Using PBEsol in GPAW, we calculate the effective hole mass of 14 crystals that contain hafnium, one at a time, until we find one at 0.654 mₑ within 0.050 mₑ. Here are the values of minimum direct gap for the candidates, known from earlier calculations.

| candidate | minimum direct gap (eV) |
|---|---|
| HfSiGeSnO8 (Pmmm) | 1.4 |
| HfPbO3 (Amm2) | 2.8 |
| HfSiO4 (I-4m2) | 4.0 |
| HfO2 (Pca2_1) | 4.5 |
| Sr2HfPbO6 (Fm-3m) | 2.7 |
| Sr2HfO4 (I4/mmm) | 3.7 |
| HfNiGe (half-Heusler) | 1.2 |
| Zr2HfSnO8 (I-42m) | 3.7 |
| RbLaHf2S6 (P4/mmm) | 0.7 |
| Hf3SnSe8 (P-4) | 1.5 |
| BaHfS3 (cubic perovskite) | 0.9 |
| ZrHfGe2O6 (R3m) | 3.5 |
| HfSi2SnO8 (Imm2) | 2.8 |
| HfSn3O8 (P2/m) | 1.6 |

Earlier results show that, for crystals that contain hafnium, the effective hole mass is mostly larger where the minimum direct gap is larger. This is the rule we use to pick candidates. The first candidate is HfSiGeSnO8, and its effective hole mass comes out at 1.890 mₑ. The value lies above the target, so we turn to RbLaHf2S6, whose minimum direct gap of 0.7 eV is smaller. It comes out at 0.676 mₑ. So this crystal is the one we were searching for, and we can stop here.